The biaxial strain in the (001) plane required for a chosen minimum direct gap in CdGe2SnO7 (C2)

In this exercise, the biaxial strain in the (001) plane is varied until the minimum direct gap of CdGe2SnO7 (C2) equals 2.85 eV within 0.01 eV. The values are calculated with r2SCAN using GPAW. The search is restricted to the settings at which runs can be performed, namely -2.4, -1.6, -0.8 and 0 %.

The first run, at 0 %, gives 2.76 eV. The first run was placed at one end of the range of settings, and its result came out too low. Only settings on one side are left to try, so the search moves to -0.8 %, which gives 2.81 eV. Drawing a straight line through the two most recent points, we expect the target at roughly -1.44 %. The closest setting we can use is -1.6 %. It gives 2.85 eV. The result is within the tolerance, so the target of 2.85 eV is met and no further runs are needed.